Looking for a net spin moment per atom of 1.75 μB within 0.03 μB among 8 films that contain iron, calculating one candidate at a time with r2SCAN in the unnamed plane-wave code. Structures come from an earlier relaxation with PBEsol.

Below is the density of states near the Fermi level per candidate, as found in earlier calculations.

```
candidate        crystal structure                     film  DOS within 0.2 eV of the Fermi level (states/eV per atom)
MnFeSeS(11-20)                 R3m                    5.2 Å                                                      0.290
Mn2CrFeAs4(010)                  –  12 Å, Fe at the surface                                                      0.567
FeCo3(11-20)                 P-6m2                    7.4 Å                                                      0.707
FeCoRu(010)                      –   8 Å, Ru at the surface                                                      0.913
FeNi(100)                     C2/m                    8.1 Å                                                      0.872
Fe2Si(001)                  I4/mmm                    8.8 Å                                                      0.778
Fe2Co4Ni(100)                    –  10 Å, Co at the surface                                                      0.787
LiFeO2(11-20)                 R-3m                    5.6 Å                                                      0.561
```

Among films that contain iron, a higher density of states near the Fermi level mostly goes with a larger net spin moment per atom in earlier results. We use that to guide the choice.

Run 1 is Fe2Si(001), and the net spin moment per atom comes out as 1.41 μB. That falls short. Trying a higher density of states near the Fermi level with FeCoRu(010) (0.913 states/eV per atom) gives 1.83 μB. The linear estimate points to a density of states near the Fermi level of about 0.887 states/eV per atom. Closest among the rest is FeNi(100), with 0.872 states/eV per atom. Result: 1.77 μB. That settles it: this is the crystal we were looking for.